This page records a search among 11 crystals that contain magnesium for a formation energy of -2.66 eV/atom (tolerance 0.09 eV/atom). Each candidate was calculated individually with LDA as implemented in SIESTA.

Earlier calculations provide the mean nearest-neighbour distance for every candidate, as given in the following table.

```
candidate           mean nearest-neighbour distance (Å)
MgHg3Se2S2 (Cm)                                    2.51
Mg2Zn4Se5S (P3m1)                                  2.44
Mg3ZnO4 (Cm)                                       2.00
MgZn2CdO4 (R3m)                                    1.97
Mg6TeSe5 (R3)                                      2.58
Mg3SnO4 (Cm)                                       2.01
MgSnO2 (R3m)                                       2.05
MgCdWMoO8 (P2)                                     1.88
Mg5ZnO6 (P-6m2)                                    2.01
MgZrNi2Sb2 (R3m)                                   2.56
Mg2Cd2TeSe3 (P3m1)                                 2.61
```

Within crystals that contain magnesium, the mean nearest-neighbour distance and the formation energy have mostly risen together in earlier results, those with a larger mean nearest-neighbour distance having a higher formation energy. The next candidate is chosen accordingly.

For Mg3ZnO4, the first candidate, the calculated formation energy is -2.81 eV/atom. The value lies below the target. MgSnO2, whose mean nearest-neighbour distance is larger at 2.05 Å, is therefore calculated next and gives -2.02 eV/atom. As the result exceeds the target, the search moves to a smaller mean nearest-neighbour distance. The next candidate, Mg3SnO4 (2.01 Å), yields -2.61 eV/atom. Since the value is within the tolerance, this crystal is identified as the one sought, and no further candidates need to be examined.